## Step by step: setting the band gap of LiAlO2 (R-3m) with the strain along [1-100] under uniaxial stress

Here we search for the strain along [1-100] under uniaxial stress that gives LiAlO2 (R-3m) a band gap of 5.95 eV, to within 0.01 eV. The calculations are done with RPBE, using GPAW 26.7.0. Before these calculations, the crystal structures had been relaxed with PBE. The settings available to us are limited to 0, +0.8, +1.6 and +2.4 %, so the search has to stay within these values.

As a starting point we choose 0 %, and the calculation gives 6.23 eV. A value that is too high at an extreme setting narrows the search a good deal: only the settings on one side are left. Following this, we move on to +0.8 %. The calculation gives 6.14 eV. If we draw a straight line through the last two results, it meets the target at roughly +2.49 %. We take the closest available setting, +2.4 %, and get 5.95 eV. Because this is within the tolerance, the search is finished after three runs.